Which of the 10 films that contain indium has an ionisation energy of 5.7 eV, to within 0.1 eV? Calculations with PBEsol in VASP 6.6.1 answer this, taking one candidate at a time.

The band gap of each candidate is known from earlier calculations and is listed below.

```
candidate         crystal structure    film  band gap (eV)
InAlN2(010)                  Pna2_1  13.3 Å           1.32
AlGaIn3P5(010)                 Imm2   8.1 Å           1.10
GaInSbAs(11-20)                P3m1  10.7 Å           0.77
Ga2InAsP2(010)                 Imm2   8.0 Å           0.79
In6Sb2AsP3(010)                  Cm   6.5 Å           0.45
In4Te3O3(010)                    Cm   6.3 Å           0.62
Ga2InSb3(11-20)                P3m1   6.6 Å           0.00
AlGaIn2N4(11-20)                R3m   5.0 Å           0.53
GaIn4AsP4(010)                   Cm   6.2 Å           0.51
InBAs2(11-20)                   R3m   7.6 Å           0.44
```

For films that contain indium, earlier results indicate that the ionisation energy is mostly higher where the band gap is larger. The search uses this as a guide.

Run 1: GaInSbAs(11-20), 4.8 eV. The value is below the target, which calls for a larger band gap. InAlN2(010), at 1.32 eV, gives 5.6 eV. This crystal is the one sought, and the search ends after two runs.